We search for the biaxial strain in the (001) plane that brings the in-plane stress of CaCO3 (Pnma) to 1.285 GPa. The tolerance is 0.100 GPa. All runs use PBEsol in Quantum ESPRESSO 7.5. Calculations can be done for -1.6, -0.8, +0.8 and +1.6 % and for no other setting.

We start at -1.6 %. The result is -1.340 GPa. The value so far is too low. We know that more stretching needs more tensile stress. This points to -0.8 % as the next setting. It gives -0.671 GPa. A linear estimate from the last two runs points to about +1.54 %. We run at +1.6 %, the closest setting available. The result is 1.344 GPa. This falls within the tolerance of the target value, 1.285 GPa. The search ends after three runs.